**Density among crystals of three elements**

In this part we want to find which of 12 crystals of three elements has a density of 6.168 g/cm³, within 0.400 g/cm³. The density is calculated for one candidate at a time with PET-OMat-S in UPET 0.3.1. For every candidate the mean atomic mass is already known, and we list it here.

```json
[
  {"candidate": "CrCuS2", "structure": "P-3m1", "mean atomic mass (u)": 45},
  {"candidate": "Ga2InN3", "structure": "Cmc2_1", "mean atomic mass (u)": 49},
  {"candidate": "Ba2WO5", "structure": "Pnma", "mean atomic mass (u)": 67},
  {"candidate": "Zr2HfN3", "structure": "P2_1/m", "mean atomic mass (u)": 67},
  {"candidate": "LaOs4As12", "structure": "Im-3", "mean atomic mass (u)": 106},
  {"candidate": "Cr6InSi", "structure": "Pm-3", "mean atomic mass (u)": 57},
  {"candidate": "Hg2TeSe", "structure": "R-3m", "mean atomic mass (u)": 152},
  {"candidate": "TiAl4Mo", "structure": "P2/m", "mean atomic mass (u)": 42},
  {"candidate": "LiCdAu6", "structure": "P4/mmm", "mean atomic mass (u)": 163},
  {"candidate": "SbTe3H", "structure": "R-3", "mean atomic mass (u)": 101},
  {"candidate": "Fe3CoPt3", "structure": "Cm", "mean atomic mass (u)": 116},
  {"candidate": "ZnIn2S4", "structure": "Ama2", "mean atomic mass (u)": 60}
]
```

Earlier results for crystals of three elements show that those with a higher mean atomic mass mostly have a higher density. We used this to guide which candidate to try.

First we calculated CrCuS2: 4.902 g/cm³.

This is lower than we want, so we went to ZnIn2S4, whose mean atomic mass of 60 u is higher. We get 4.011 g/cm³.

For ZnIn2S4, the result moved away from the target, against the rule of thumb, so the mean atomic mass is not all that counts. We carried on with the search. With the value too low, the next choice is SbTe3H, which has a higher mean atomic mass of 101 u and gives 6.385 g/cm³.

This crystal fits the target of 6.168 g/cm³, and the search ends after three runs.